Tuning the volume per atom of Sc8AlInN10 (R-3m) by pressure

Which pressure brings the volume per atom of Sc8AlInN10 (R-3m) to 11.38 Å³, within 0.03 Å³? PBE calculations in VASP are made at several settings to find out. Runs are available only at 0, 3, 6, 9 and 12 GPa.

A first calculation at 9 GPa yields 10.93 Å³.

So far the value was too low. The next setting, 3 GPa, lies on the side indicated by the fact that pressure lowers the volume per atom. Its result was 11.23 Å³.

A straight line through the last two runs reaches the target at about 0.0 GPa. The nearest available setting, 0 GPa, gives 11.40 Å³.

The value is close enough to the target, so no further run is needed. The search took three runs.